The pressure at which RbPbI2Br (P4/mmm) has the wanted density

The question is which pressure gives RbPbI2Br (P4/mmm) a density of 5.29 g/cm³, to within 0.04 g/cm³. I answered it with PBEsol calculations in the unnamed plane-wave code. Runs are only available at 0, 1, 2, 3 and 4 GPa.

At 0 GPa the result is 4.54 g/cm³.

Since pressure raises the density and the value so far is too low, 1 GPa is the next setting to try. It gives 4.77 g/cm³.

A straight line through the last two runs reaches the target at about 3.3 GPa. The nearest available setting is 3 GPa, which gives 5.13 g/cm³.

The last two runs, joined by a straight line, put the target near 3.9 GPa. The closest available, 4 GPa, gives 5.29 g/cm³.

That is within the tolerance, so the search stops here.